Using UPET 0.3.1 and PET-OMAD-S, we search for the pressure at which Cu (fcc) reaches a Young's modulus of 145.01 GPa within 1.00 GPa. Calculations are available only at the following settings: 0, 1.5, 3, 4.5 and 6 GPa.

We begin at 0 GPa and obtain 139.19 GPa. Our first choice was an extreme setting, and it produced a value that is too low. Only one side of the range is left to search. Running 1.5 GPa gives 144.88 GPa. Since this result is within the tolerance of the target, no further run is needed.